Adjustment of biaxial strain in the (001) plane to obtain a prescribed volume per atom for Nb (bcc)

The biaxial strain in the (001) plane at which the volume per atom of Nb (bcc) equals 17.82 Å³ within 0.02 Å³ is sought. Calculations are carried out with PBEsol in the unnamed plane-wave code. No setting other than 0, +0.8, +1.6 and +2.4 % can be used in a run.

The first run is made at +0.8 % and gives 17.62 Å³.

The value obtained so far is too low. Since stretching a crystal usually gives it more volume, the next run is made with +1.6 %, which gives 17.73 Å³.

A linear estimate places the target at about +2.25 %. Since +2.4 % is the nearest setting available, the next run is made there, with a result of 17.82 Å³.

This is within the tolerance around the target of 17.82 Å³, and the search is ended after three runs.